The task is to find, among 10 crystals of three elements, one with a maximum zone-centre phonon frequency without LO shift of 606 cm⁻¹, within 20 cm⁻¹. Candidates are calculated one after another with PBE in the unnamed code. Earlier calculations provide the mean nearest-neighbour distance of all candidates, listed here.

| candidate | structure | mean nearest-neighbour distance (Å) |
|---|---|---|
| TaWMo2 | Cmm2 | 2.733 |
| ZnCd4Se5 | Imm2 | 2.602 |
| Cu3AuSn4 | C2/m | 2.640 |
| BeGa2O4 | P2_1/m | 1.749 |
| ScBiO3 | R-3c | 2.152 |
| KNbO3 | Amm2 | 2.075 |
| Sc3GaN4 | P4/mmm | 2.189 |
| Cd2SnSe3 | P-3m1 | 2.904 |
| Ge2SnC | P-6m2 | 2.184 |
| TaCu3S4 | P-43m | 2.341 |

We can use a trend from earlier results for crystals of three elements: those with a larger mean nearest-neighbour distance mostly show a lower maximum zone-centre phonon frequency without LO shift.

1. ZnCd4Se5 is the first candidate. Its result is 197 cm⁻¹.
2. The result lies below the target, so we pick KNbO3, whose mean nearest-neighbour distance of 2.075 Å is smaller. Its result is 606 cm⁻¹.

This matches the target of 606 cm⁻¹ within the tolerance, so this crystal is the one we were looking for, found after two runs.